The question is at which biaxial strain in its plane the minimum direct gap of HfPt3Se8 (single layer) reaches 1.045 eV, within 0.006 eV. We answer it with PBE calculations in CP2K 2026.2. Any run has to use one of 0, +0.8, +1.6 and +2.4 %. Settings in between are not available.

Starting from +1.6 %, we obtain 1.011 eV. This is below the target, and one run is not enough to know which way to move. At +2.4 % the result is 1.045 eV. That lands within the tolerance around the target 1.045 eV, and we stop.